Adjusting the biaxial strain in the (0001) plane to set the band gap of BN (P6_3/mmc)

The task here is to find the biaxial strain in the (0001) plane at which the band gap of BN (P6_3/mmc) comes to 4.91 eV, within 0.02 eV. We answer it by calculation with G0W0@PBE in VASP. All crystal structures were first relaxed with a different method, namely rev-vdW-DF2, and then used in these calculations. Calculations are available only at the following settings: -1.5, -0.75, 0, +0.75 and +1.5 %.

A first calculation at 0 % yields 5.07 eV.

Since the value is too high and a single run gives no direction, a further run follows at −0.75 %. It gives 5.16 eV.

A straight line through the last two points meets the target at about +1.33 %. The nearest available setting, +1.5 %, yields 4.92 eV.

With this result inside the tolerance, the search is complete. It took three runs.